To find the pressure for which the density of HfSnPb2O6 (P4/mmm) equals 10.563 g/cm³ within 0.040 g/cm³, we run a series of PBEsol calculations in VASP 6.6.1. The calculations are limited to a fixed set of settings, namely 0, 4, 8 and 16 GPa.

The search begins at 8 GPa, with a result of 10.213 g/cm³. It is well established that pressure raises the density. With the current value too low, the sensible next choice is 16 GPa, and it yields 10.583 g/cm³. Since this lies within the tolerance, no further runs are needed.